Target for PdWSeS3 (P3m1): a mean nearest-neighbour distance of 2.423 Å, within 0.001 Å. I vary the pressure and calculate each setting with rev-vdW-DF2 in CP2K 2026.2. My calculations are restricted to 0, 1.5, 3 and 4.5 GPa, so the answer has to come from those runs.

First run at 0 GPa: 2.440 Å. Pressure usually brings the atoms closer together. With the current value too high, that points me to 3 GPa, and the run there gives 2.429 Å. Drawing a straight line through the last two results, I expect the target near 4.6 GPa. I run the closest setting, 4.5 GPa, and get 2.424 Å. This is close enough to 2.423 Å, and the search ends.